The target is a volume per atom of 17.9 Å³ within 0.4 Å³. Candidates are 10 crystals that contain copper, calculated successively with LDA in SIESTA.

Each candidate's mean atomic mass is available beforehand:

```
candidate   structure  mean atomic mass (u)
Al3CoNiCu        Amm2                 43.69
CuSn2            Cmmm                100.32
Cu2TeS           P4mm                 71.69
CuPb2Cl2O2     I4/mmm                 82.98
CuSn        NiAs type                 91.13
CuGeSeS            Pm                 61.80
AlCuH4           Cmmm                 15.76
CuO          P4_2/mmc                 39.77
CuAsH4           Cmmm                 23.75
Al3NiCuIr        P4mm                 65.90
```

Earlier results show that crystals that contain copper with a higher mean atomic mass mostly have a larger volume per atom. The selection follows this trend.

The first candidate, CuAsH4, gives 8.5 Å³.

Since the value lies below the target, we turn to CuPb2Cl2O2, whose mean atomic mass is higher at 82.98 u. It gives 17.2 Å³.

The linear estimate is a mean atomic mass of about 87.75 u. CuSn, whose mean atomic mass is 91.13 u, comes nearest and gives 17.7 Å³.

This crystal fulfils the requirement, and the search is complete after three runs.